The search covers 9 crystals that contain aluminium. Sought: a minimum direct gap of 7.24 eV within 0.20 eV, calculated with HSE03 in the unnamed plane-wave code, one candidate per run. Before these calculations, each structure was relaxed with PBE. Listed below, the mean atomic mass of every candidate, known beforehand.

\begin{tabular}{lr}
\hline
candidate & mean atomic mass (u) \\
\hline
Al2SbAs (R3m) & 62.66 \\
LaSc2AlO6 (R3) & 35.18 \\
Al4P3N (R3m) & 26.86 \\
Al2Ga2AsP3 (Amm2) & 45.16 \\
AlBP2 (P3m1) & 24.93 \\
Al2S3 (R-3) & 30.03 \\
ScAlP2 (P3m1) & 33.47 \\
AlPO4 (P3\_121) & 20.33 \\
Al2O3 (Fdd2) & 20.39 \\
\hline
\end{tabular}

The choice of candidate relies on earlier results for crystals that contain aluminium, in which a higher mean atomic mass mostly came with a smaller minimum direct gap.

Run 1: Al2S3. Result 3.15 eV. Being below the target, this result points to a crystal with a lower mean atomic mass. Al2O3, whose mean atomic mass is 20.39 u, gives 5.88 eV. Since the value is below the target, AlPO4 follows, with its lower mean atomic mass of 20.33 u. It gives 7.26 eV. This crystal meets the target within tolerance, found after three runs. End of search.